On the biaxial strain in the (0001) plane needed for a given density in LiInTe2 (P3m1)

Which biaxial strain in the (0001) plane gives LiInTe2 (P3m1) a density of 4.80 g/cm³, within 0.01 g/cm³, is determined here by calculations with PBEsol in VASP. Runs could be performed at 0, +0.75, +1.5 and +2.25 % and at no other settings.

Starting at 0 %, the value obtained is 4.89 g/cm³. Here the value was too high, and stretching a crystal usually lowers its density. The next setting chosen on that basis was +0.75 %, giving 4.85 g/cm³. A straight line through the last two runs reaches the target at about +1.69 %. The nearest available setting is +1.5 %, which gives 4.80 g/cm³. Since this is within the tolerance of the target value, the search was complete after three runs.